The goal is a bulk modulus of 126.75 GPa, to within 3.00 GPa, among 12 crystals of space group Cm. Candidates are calculated one after another with r2SCAN in the unnamed plane-wave code.

The candidates and their volumes per atom, as obtained in earlier calculations:

```
candidate      volume per atom (Å³)
Al2B4Sb2As3P                   17.9
AlIn2BP4                       20.5
Cu2HgSnTeSeS2                  24.3
Sc3AlGaInN6                    10.8
Sc2AlBP4                       19.3
ScAlInBP4                      18.8
Si7Ge3SnC5                     14.5
In6SbAs4P                      29.0
GaCdCuS3                       20.7
ZnHg2Te2S                      29.7
AlGa3B2P6                      17.2
CdAg2PbTeS3                    27.4
```

Guide for the choice: in earlier results for crystals of space group Cm, the bulk modulus was mostly lower where the volume per atom was larger.

Al2B4Sb2As3P comes first and gives 99.51 GPa. The value falls short of the target, so the next candidate has a smaller volume per atom. Si7Ge3SnC5, at 14.5 Å³, gives 127.46 GPa. The crystal fits the target 126.75 GPa. The search is finished.